We seek a crystal among 10 crystals that contain selenium with an effective hole mass of 0.41 mₑ, within 0.06 mₑ. The effective hole mass is computed for one candidate at a time. The calculations use PBE in VASP. The band gap of every candidate is known from earlier calculations. It is shown below.

```
candidate              band gap (eV)
Pb2SeS (P3m1)                   1.27
Cs6ZnSe4 (P6_3mc)               1.46
LiInTeSe (I2_12_12_1)           1.43
Mg2Hg2Te3Se (Pmm2)              0.43
Mg3Cd5SeS7 (R3m)                1.37
MgZn3Se4 (Cm)                   1.39
Rb5AgSe3 (P-62m)                0.85
Mg3ZnTe3Se (R3m)                1.68
Zn2CdTeSe2 (P3m1)               0.40
Zn4TeSe2S (Pm)                  0.63
```

Earlier results for crystals that contain selenium show a pattern. Those with a larger band gap mostly have a larger effective hole mass. This guides the choice.

1. We start with MgZn3Se4. The result is 0.32 mₑ.
2. The result lies below the target. So we move to a larger band gap. LiInTeSe, with 1.43 eV, gives 0.39 mₑ.

That is the crystal we wanted. The search took two runs.